What strain along [010] under uniaxial stress brings the volume per atom of W2Mo2Si5Ge3 (Pm) to 14.046 Å³, within 0.020 Å³? This was settled by calculations with PBEsol, using GPAW 26.7.0. Runs can only be carried out at the following settings: 0, +1, +2 and +3 %.

A value of 13.936 Å³ was obtained from the first run, at 0 %.
Because the result so far was too low and stretching a crystal usually gives it more volume, +2 % was chosen next. It gave 14.138 Å³.
The last two runs, joined by a straight line, reach the target at about +1.1 %. The run at +1 %, the nearest available setting, gave 14.036 Å³.
The tolerance is met by this value, so the search was concluded.